**Finding the thickness of a film with (10-10) faces that gives MnCrTe2 (P-3m1) a chosen net spin moment per atom**

The question here is at which thickness of a film with (10-10) faces the net spin moment per atom of MnCrTe2 (P-3m1) reaches 1.829 μB, to within 0.004 μB. We answer it with PBEsol calculations in GPAW. The calculations can only be run at the following settings: 3.5, 7.1, 10.6 and 14.2 Å.

Our first calculation is at 10.6 Å. The result is 1.838 μB. We are above the target. To learn which way to go, we need a second run, and at 3.5 Å it gives 1.917 μB. The change went in the wrong direction, so the next run is at 14.2 Å, on the opposite side, giving 1.828 μB. That is close enough to the target of 1.829 μB, and no further runs were needed. In total the search took three runs.